The question here is the strain along [0001] under uniaxial stress at which the density of InP (wurtzite) comes to 4.531 g/cm³, within 0.006 g/cm³. It is answered by calculations with PET-OMat-S in UPET. Calculations can be done at 0, +1.5, +3 and +4.5 % and at no other setting.

The search begins at 0 %, with a result of 4.577 g/cm³. It is known that stretching a crystal usually lowers its density. With the current value too high, the search continues at +1.5 %, which yields 4.535 g/cm³. This is within the tolerance, and the search ends.